**Finding the biaxial strain in the (001) plane that gives PbS (rock salt) its target mean nearest-neighbour distance**

This search fixes the biaxial strain in the (001) plane for which PbS (rock salt) reaches a mean nearest-neighbour distance of 2.9720 Å, give or take 0.0009 Å. Calculations: PBEsol, CP2K. The only settings we can calculate are 0, +1, +2 and +3 %.

Starting point 0 %. Result: 2.9898 Å. At the extreme setting tried first, the value is too high, so only one direction is open. The next run takes +2 % and returns 2.9775 Å. From the last two runs a straight line gives roughly +2.9 %. We take +3 % as the nearest setting. Result: 2.9714 Å. That lies close enough to 2.9720 Å, and the search ends after three runs.

All runs so far appear here in order:

```
strain (%)	mean nearest-neighbour distance (Å)
0	2.9898
2	2.9775
3	2.9714
```